At which biaxial strain in the (110) plane does the volume per atom of SrLaGaO4 (I4mm) reach 13.490 Å³, within 0.020 Å³? We answer this with vdW-DF-cx calculations in SIESTA 5.4.2. Runs are possible only at -1.5, -0.75, 0, +0.75 and +1.5 %.

First run: -1.5 %, giving 13.117 Å³. So far the value is too low. We know that stretching a crystal usually gives it more volume. The search therefore moves to -0.75 % and obtains 13.239 Å³.

From a straight line through the last two points, the target lies at about +0.79 %. The run at +0.75 % gives 13.486 Å³. The target is met within the tolerance, and the search is complete.